At which biaxial strain in the (0001) plane does the minimum direct gap of AlGa2InO6 (R3) come to 2.278 eV, within 0.020 eV? This is determined here with PBEsol calculations carried out in SIESTA. The crystal structures were not relaxed with the method used for the properties but, in a preceding step, with PBE. The calculations are possible at the settings 0, +1, +2 and +3 % and at no others.

The search begins at 0 %, where the result is 2.402 eV.

The search began at one of the two extreme settings, and the value obtained there was too high. This leaves only the settings on a single side as options, and +2 % was run next. It gave 2.123 eV.

Drawing a straight line through the last two runs places the target near +0.9 %. The closest setting that can be used is +1 %, and there the result is 2.271 eV.

This is within the tolerance, and the search ends here after three runs.